Among 10 crystals that contain lithium, we look for one with a maximum zone-centre phonon frequency without LO shift of 444 cm⁻¹, within 20 cm⁻¹, calculating each candidate separately with PBEsol+D3 in SIESTA 5.4.2. Earlier calculations give the mean nearest-neighbour distance for every candidate, as shown in the table.

```
candidate     structure  mean nearest-neighbour distance (Å)
LiIO4            I4_1/a                                 1.91
Li4NF            I4_1/a                                 1.91
Li2CdSnS4         I-42m                                 2.39
LiInS2             R-3m                                 2.63
LiAsI4             C2/m                                 2.88
LiHgAs     half-Heusler                                 2.70
LiZnAs     half-Heusler                                 2.52
LiZnP      half-Heusler                                 2.44
LiInO2             R-3m                                 2.21
LiNO2              Imm2                                 1.51
```

Within crystals that contain lithium, those with a larger mean nearest-neighbour distance have mostly shown a lower maximum zone-centre phonon frequency without LO shift in earlier results, and this guides the search.

The search begins with LiInO2. Its maximum zone-centre phonon frequency without LO shift is 488 cm⁻¹.

Too high. A larger mean nearest-neighbour distance should help, so Li2CdSnS4 (2.39 Å) comes next and yields 441 cm⁻¹.

With this result, the search has found its crystal after two runs.